**Finding the biaxial strain in its plane that gives P (single layer) a chosen mean nearest-neighbour distance**

The question here is at which biaxial strain in its plane the mean nearest-neighbour distance of P (single layer) reaches 2.2304 Å, within 0.0020 Å. We answer it with PBE calculations in VASP 6.6.1. The list of possible settings is short: -1.6, -0.8, 0, +0.8 and +1.6 %. Nothing outside that list can be run.

At 0 %, our first calculation comes out at 2.2211 Å. The value so far is too low. We know that stretching a crystal usually moves its atoms apart, so the next setting should be on the side this points to. That is +1.6 %, and it gives 2.2371 Å.

A straight line through the two most recent points crosses the target at about +0.93 %. Running at the nearest setting, +0.8 %, gives 2.2291 Å. This is close enough to 2.2304 Å, and we can stop after three runs.